A search for gap between filled and empty levels among nitrogen-doped crystals that contain oxygen

The aim is to find, among 12 nitrogen-doped crystals that contain oxygen, one with a gap between filled and empty levels of 0.651 eV, give or take 0.040 eV. Candidates are calculated one by one with PBEsol in the unnamed plane-wave code. Earlier calculations already give the change in volume per atom of each candidate:

```
candidate   crystal structure                                                                defect  change in volume (%)
MgZn3O4                    Cm  N-doped, −2.4% biaxial strain in the (11-20) plane, cell of 32 atoms                 0.586
ThO2                   I4/mmm      N-doped, −2% biaxial strain in the (001) plane, cell of 24 atoms                 0.416
TiSiGeSnO8               Imm2                                             N-doped, cell of 36 atoms                 0.636
ScIn2Cu3O6               C2/m                                             N-doped, cell of 36 atoms                 0.143
ScInCdO4                  R3m                                             N-doped, cell of 28 atoms                 0.702
Al4SnO8                  C2/m                                             N-doped, cell of 39 atoms                 0.576
MgZn6CdO8                  Cm                                             N-doped, cell of 32 atoms                 0.019
Ba2ZrTiO6               Fm-3m                                             N-doped, cell of 40 atoms                 0.547
LiNbO3                    R-3                                             N-doped, cell of 40 atoms                 0.365
ZnO                  P4_2/mnm      N-doped, +3% biaxial strain in the (001) plane, cell of 32 atoms                -0.478
Cs2O                     Pnnm                                             N-doped, cell of 24 atoms                 0.616
AlGaO3                     Cc                                             N-doped, cell of 40 atoms                 0.864
```

Earlier results for nitrogen-doped crystals that contain oxygen show that those with a larger change in volume per atom mostly have a larger gap between filled and empty levels, which helps guide the choice.

Candidate one is N-doped AlGaO3, and it gives 0.918 eV.

The result is above the target. Moving to a smaller change in volume per atom, we try N-doped Cs2O (0.616 %), which gives 0.326 eV.

A straight line through the last two results puts the target at a change in volume per atom of about 0.752 %. Of the crystals left, N-doped ScInCdO4 comes nearest, at 0.702 %, and gives 0.669 eV.

That is a match, which ends the search after three runs.